A target elastic constant C13 among crystals that contain selenium

The goal is a crystal with an elastic constant C13 of 38 GPa, within 1 GPa. The candidates are 8 crystals that contain selenium. We compute them one after another with Stillinger-Weber in LAMMPS. The following table lists the mean nearest-neighbour distance of every candidate from earlier calculations.

| candidate | mean nearest-neighbour distance (Å) |
|---|---|
| Cd6TeSe5 (P3m1) | 2.6302 |
| Cd3Hg3Se5S (P3m1) | 2.6006 |
| Hg5TeSe2S2 (R3m) | 2.5969 |
| Hg5Te2Se3 (R3m) | 2.6657 |
| Zn6Cd2SeS7 (P3m1) | 2.3676 |
| Cd7HgSe8 (P3m1) | 2.6203 |
| Cd4Te3Se (P-4m2) | 2.7446 |
| Hg3Te2Se (P3m1) | 2.7131 |

Previous results on crystals that contain selenium indicate that the elastic constant C13 is mostly lower where the mean nearest-neighbour distance is larger. The search relies on this trend.

We compute Cd6TeSe5 first and obtain 30 GPa. Since the value is below the target, we try Hg5TeSe2S2, with a smaller mean nearest-neighbour distance of 2.5969 Å. This gives 40 GPa. The last two results define a straight line. It meets the target at a mean nearest-neighbour distance of roughly 2.6036 Å. We take Cd3Hg3Se5S (2.6006 Å), the nearest candidate left, and obtain 34 GPa. A total of three runs did not yield the wanted crystal. The search rule, together with these results, points to a mean nearest-neighbour distance between 2.5969 Å and 2.6006 Å. None of the untried candidates has a mean nearest-neighbour distance within these bounds. The result closest to the target was that of Hg5TeSe2S2, at 40 GPa.